# Matching a required band gap within crystals of space group Pmm2

For 8 crystals of space group Pmm2, the band gap is computed one by one with r2SCAN using VASP, until a value of 0.638 eV within 0.040 eV is found.

For each candidate, the formation energy from earlier calculations is given in the table below.

```
candidate	formation energy (eV/atom)
AlInAsP	-0.5172
AlGaBiN	-0.1220
MgPbSeS	-0.9419
ZnHgTeS	-0.4202
Pb8Se5S3	-0.6722
PtIrW2	-0.2761
CoIrAsP	-0.2363
ZrTiSiGe	-0.5176
```

In earlier results for crystals of space group Pmm2, the formation energy and the band gap mostly change in opposite directions: a higher formation energy is accompanied by a smaller band gap. The choice of candidates follows this trend.

For ZnHgTeS, the first candidate, a band gap of 0.175 eV is calculated.

As the value lies below the target, Pb8Se5S3 is selected, having a lower formation energy of −0.6722 eV/atom. It gives 0.622 eV.

The crystal looked for is thus identified, its result matching the target of 0.638 eV.